This part looks for the biaxial strain in the (110) plane that gives SiGeO4 (I-4) a band gap of 7.442 eV, within 0.007 eV. All runs use PBE0@PBE in GPAW 26.7.0. The geometries come from an earlier relaxation with r2SCAN. The workflow supports runs at -2.4, -1.2, 0, +1.2 and +2.4 % and at no other settings.

The starting point is +1.2 %, with a result of 7.514 eV. The result is too high, and with just one run the direction is unclear. We therefore try -1.2 %, which gives 7.583 eV. A straight line through the last two runs reaches the target at about +3.7 %. The nearest available setting is +2.4 %, which gives 7.445 eV. This meets the target of 7.442 eV within the tolerance, so no further runs are needed.